### A chosen net spin moment per atom sought among films that contain rhodium

Target: a net spin moment per atom of 2.06 μB within 0.07 μB, among 12 films that contain rhodium. Each candidate is calculated in turn with PBE in VASP 6.6.1. Before these calculations, all structures were relaxed with PBEsol. From previous calculations, the candidates have the following densities of states near the Fermi level:

```
candidate	crystal structure	film	DOS within 0.2 eV of the Fermi level (states/eV per atom)
Ti5Al3Rh2(110)	–	10 Å, Rh at the surface	0.988
CoRh(100)	–	8 Å, Co at the surface	1.425
CoRh2Ru(001)	–	8 Å, Ru at the surface	1.546
CoNiRh2(001)	–	8 Å, Ni at the surface	1.471
Co3Rh(001)	–	14 Å, Rh at the surface	1.421
Co2Rh3(0001)	–	11 Å, Co at the surface	1.641
FeRh(110)	CsCl type	12.6 Å	0.924
MnRh(110)	CsCl type	12.7 Å	0.946
Co2PtRh(001)	–	9 Å, Rh at the surface	1.179
FePdRh2(110)	–	8 Å, Fe at the surface	1.349
AlFe2Rh(110)	–	8 Å, Rh at the surface	1.067
CoPtRh2(001)	–	8 Å, Pt at the surface	1.319
```

In earlier results for films that contain rhodium, densities of states near the Fermi level and net spin moments per atom mostly move in opposite directions: a higher density of states near the Fermi level usually means a smaller net spin moment per atom. This guides the choice. The first candidate, AlFe2Rh(110), gives 1.42 μB. Since the result falls short, the next pick has a lower density of states near the Fermi level: FeRh(110) at 0.924 states/eV per atom, yielding 2.10 μB. Close enough to 2.06 μB, so this is the crystal sought.